Our task concerns Si2GeO6 (C222). We look for the biaxial strain in the (100) plane at which its minimum direct gap is 4.110 eV, within 0.020 eV. The calculations use PBEsol and run in GPAW with local orbitals. Only the following settings can be chosen for a run: -1.2, 0, +1.2 and +2.4 %.

We begin at 0 %. The first run gives 4.458 eV. The target is lower than this. With only one run, the direction is unknown. So we also calculate at -1.2 %, which yields 4.585 eV. A linear estimate from the last two runs points to about +3.3 %. We cannot use that exact value. The closest setting is +2.4 %, and it gives 4.114 eV. That is what we wanted. The target of 4.110 eV is reached within the tolerance, and the search ends after three runs.